The goal is a Young's modulus of 219.6 GPa, with a tolerance of 10.0 GPa. We go through 11 crystals that contain carbon one at a time and calculate the Young's modulus with PET-OMAD-S in UPET.

For each candidate, earlier calculations supply the formation energy, shown in the table that follows.

```json
[
  {"candidate": "Pb3C", "structure": "Pm", "formation energy (eV/atom)": 0.678},
  {"candidate": "SiGe2C", "structure": "P-4m2", "formation energy (eV/atom)": 0.455},
  {"candidate": "Si2Ge3SnC6", "structure": "Cm", "formation energy (eV/atom)": 0.285},
  {"candidate": "Ti3GaC2", "structure": "P6_3/mmc", "formation energy (eV/atom)": -0.891},
  {"candidate": "CdSe2C2", "structure": "Pc", "formation energy (eV/atom)": 0.845},
  {"candidate": "HfNbC2", "structure": "I4_1/amd", "formation energy (eV/atom)": -0.855},
  {"candidate": "Ta2NbC3", "structure": "Immm", "formation energy (eV/atom)": -0.673},
  {"candidate": "MgAl2GeC", "structure": "P3m1", "formation energy (eV/atom)": 0.124},
  {"candidate": "Zr3CN", "structure": "R3c", "formation energy (eV/atom)": -1.204},
  {"candidate": "Hf4TaC5", "structure": "R-3m", "formation energy (eV/atom)": -0.975},
  {"candidate": "TiRuCN", "structure": "R3m", "formation energy (eV/atom)": -0.531}
]
```

The search draws on earlier results for crystals that contain carbon, which show that a higher formation energy mostly comes with a lower Young's modulus. For the first candidate, Zr3CN, the calculation yields a Young's modulus of 243.5 GPa. The result lies above the target. We move to a higher formation energy and take Hf4TaC5 (-0.975 eV/atom), which yields 414.8 GPa. With Hf4TaC5, the result moves the wrong way despite the rule of thumb. Other factors besides the formation energy matter, and the search goes on. To bring the result down toward the target, we choose a higher formation energy: MgAl2GeC with 0.124 eV/atom, giving 52.7 GPa. Joining the last two results by a straight line gives a formation energy of roughly -0.383 eV/atom. We take TiRuCN (-0.531 eV/atom), the nearest candidate left, and obtain 213.4 GPa. This crystal is the one the search looks for, so the search ends here.